Problem: which of the 16 crystals of two elements has a minimum direct gap of 2.693 eV, to within 0.100 eV? The minimum direct gap is calculated with rVV10 in Quantum ESPRESSO 7.5, one candidate at a time.

We begin with the mean nearest-neighbour distance of each candidate, known from earlier calculations.

```
candidate	structure	mean nearest-neighbour distance (Å)
HfS2	CdI2 type	2.57
PbBr2	P6_3mc	3.08
SiSe2	CdI2 type	2.51
PtO2	CdI2 type	2.07
BP	R-3m	1.88
GeTe	R3m	2.88
CdSe	wurtzite	2.68
SiC	P6_3mc	1.90
PbBr2	CdI2 type	3.07
Nb2O5	C2/m	1.88
SnO	P4/nmm	2.27
PbO	P4/nmm	2.36
AlAs	zinc blende	2.49
SiSe2	C222_1	2.32
PbSe	rock salt	3.12
Se2C	rutile	1.71
```

For crystals of two elements, earlier results show the minimum direct gap is mostly smaller where the mean nearest-neighbour distance is larger. That points the way.

First, PbBr2 (CdI2 type): 2.187 eV. Below target, so the next candidate has a smaller mean nearest-neighbour distance. This is GeTe, at 2.88 Å, giving 0.822 eV. GeTe does not follow the rule of thumb: its result lies further from the target. Other factors besides the mean nearest-neighbour distance matter, and we continue. Since the value falls short of the target, we choose a smaller mean nearest-neighbour distance: Nb2O5 (1.88 Å), which gives 2.745 eV. That is close enough to the target, so this crystal is the answer.